Reaching a target mean nearest-neighbour distance for Al3Ga2InAs6 (Cm) by adjusting the share of As replaced by P

We want the mean nearest-neighbour distance of Al3Ga2InAs6 (Cm) to equal 2.375 Å, within 0.002 Å. The setting we vary is the share of As replaced by P. Each run is a PBEsol calculation in the unnamed plane-wave code. Keep in mind that only a few settings are available. They are 0, 16.7, 66.7, 83.3 and 100 %.

The first run is at 66.7 %. It gives 2.390 Å. This value is too high. One run does not tell us which way to go. So we make a second run at 16.7 %, which gives 2.437 Å. A linear estimate from the last two runs points to about 83 %. We cannot use that exact value. The closest setting is 83.3 %, and it gives 2.382 Å. The last step went the right way. It did not go far enough. So we continue to 100 %, which gives 2.370 Å. The settings 83.3 % and 100 % are neighbours. The target of 2.375 Å lies between their results. Neither result is within the tolerance, though. The closer one is 100 %, with 2.370 Å. A straight line between the two results reaches the target at about 93 %.